Using PBEsol in VASP, we searched for the strain along [100] under uniaxial stress that brings the volume per atom of Ti3CrC2N2 (Cmmm) to 9.251 Å³, with a tolerance of 0.005 Å³. The calculations could only be carried out at -1, -0.5, 0, +0.5 and +1 %, so the answer has to be read from these settings.

The search opened with a run at 0 %, which gave 9.306 Å³.
Since stretching a crystal usually gives it more volume, and the value found so far was too high, the search shifted to -0.5 %, where the result was 9.279 Å³.
Following a straight line through the previous two results, we expected to meet the target at about -1.02 %. The closest available setting, -1 %, gave 9.252 Å³.
The result matches the target of 9.251 Å³ within the tolerance, and with three runs made the search was finished.

The following table gathers the runs covered so far and keeps them in the order in which they were done.

| strain (%) | volume per atom (Å³) |
|---|---|
| 0 | 9.306 |
| -0.5 | 9.279 |
| -1 | 9.252 |